Search over share of Ti replaced by Hf for a wanted density of TiTe (WC type)

The density of TiTe (WC type) is to reach 10.7 g/cm³ within 0.2 g/cm³. The share of Ti replaced by Hf needed is found by calculations with r2SCAN in the unnamed code. Of all settings, only 0, 33.3, 50, 83.3 and 100 % can be used for runs.

Run 1 at 33.3 %: 8.2 g/cm³. The value is too low, and the direction is not yet known. A second run at 50 % gives 8.9 g/cm³. By a straight line through the last two runs, the target lies at about 93 %. Run at 100 %, the nearest available: 10.8 g/cm³. That matches 10.7 g/cm³ within tolerance, and the search stops here, after three runs.

The table lists every run in the order performed.

| share replaced (%) | density (g/cm³) |
|---|---|
| 33.3 | 8.2 |
| 50 | 8.9 |
| 100 | 10.8 |